Calculations with MACE, using MACE-MPA-0, are performed candidate by candidate in order to find which of 12 crystals of space group Pmm2 that contain oxygen has a volume per atom of 13.0 Å³, within 0.5 Å³. Each candidate's mean atomic mass is known from the outset and appears in the table that follows.

| candidate | mean atomic mass (u) |
|---|---|
| Ba2SrZr3O9 | 52 |
| Ba2TiRuO6 | 52 |
| HfSi2Ge2Sn3O16 | 41 |
| Ba2ZrTiO6 | 51 |
| SrZr2PbO6 | 57 |
| YTlSeO | 97 |
| SiGe3O8 | 31 |
| NaLiTa2O6 | 49 |
| CsAlSO | 52 |
| Ba3Ti2SnO9 | 51 |
| CsRbNa4B2O6 | 31 |
| HfWO5 | 63 |

The choice is guided by earlier results for crystals of space group Pmm2 that contain oxygen, in which the volume per atom is mostly larger where the mean atomic mass is higher.

The calculation for SiGe3O8, the first candidate, yields 9.3 Å³. To raise the result, a candidate with a higher mean atomic mass is needed, and HfSi2Ge2Sn3O16 (41 u) is calculated next, giving 10.7 Å³. On a linear estimate from the last two results, the target corresponds to a mean atomic mass of roughly 57 u. The closest remaining candidate is SrZr2PbO6, at 57 u, which yields 15.1 Å³. Of the candidates not yet calculated, NaLiTa2O6, with a mean atomic mass of 49 u, lies nearest to the linear estimate of 49 u. It gives 12.7 Å³. NaLiTa2O6 meets the target with 12.7 Å³, after four runs.